This section searches 9 crystals of four elements for one with a longitudinal speed of sound of 3.615 km/s. A deviation of 0.200 km/s is allowed. Each candidate is calculated separately with LDA in SIESTA.

For all candidates, the mean atomic mass is already available. The following table lists it.

| candidate | mean atomic mass (u) |
|---|---|
| AlAgHg2Te4 (I-42m) | 130.80 |
| MgCdHgSe3 (P3m1) | 95.70 |
| Mg2ZnCdO4 (P4/mmm) | 36.30 |
| MgGa4CdO8 (F-43m) | 38.83 |
| Ba2GaSbO6 (P4/mmm) | 56.21 |
| Sr2SiGeO6 (Fm-3m) | 37.19 |
| Sr2VAlO6 (Fm-3m) | 34.92 |
| Ga2InAs2P (P3m1) | 72.51 |
| ZnCdRh4O8 (F-43m) | 51.24 |

The choice of candidate follows earlier results. For crystals of four elements, the longitudinal speed of sound mostly falls as the mean atomic mass rises.

The search begins with ZnCdRh4O8. Its longitudinal speed of sound is 6.060 km/s. This is too high. The next choice is Ga2InAs2P, which has a higher mean atomic mass of 72.51 u. Its result is 4.875 km/s. The last two results define a straight line. On this line, the target lies at a mean atomic mass of about 95.13 u. The next candidate is MgCdHgSe3, with 95.70 u. It gives 3.549 km/s. This crystal meets the target. No further candidates need to be checked.